The target was a minimum direct gap of 0.28 eV for InP (zinc blende), with a tolerance of 0.01 eV, and the setting to find was the biaxial strain in the (111) plane. All runs used PW91 in GPAW 26.7.0. The set of settings open to calculation was -1, 0, +1 and +2 %, and nothing else.

At 0 %, the first result was 0.42 eV. This was too high. With only one result I could not tell which way to move, so the second run was at +2 %, giving 0.19 eV.

The last two runs, joined by a straight line, pointed to about +1.2 %. The closest setting I could use was +1 %, and it gave 0.29 eV. That was within the tolerance of the target, so the search stopped there.